## Search for the biaxial strain in the (0001) plane that gives Ga3PN2 (P3m1) a target volume per atom

Target: a volume per atom of 13.528 Å³ for Ga3PN2 (P3m1), within 0.030 Å³, reached by adjusting the biaxial strain in the (0001) plane. Each run is a PBEsol calculation in VASP. No settings other than -3, -2, -1 and 0 % are available for runs.

A first run at 0 % gives 13.951 Å³. The value so far is too high. Since stretching a crystal usually gives it more volume, −2 % was run next. It gave 13.541 Å³. This is close enough to the target. The search was completed in two runs.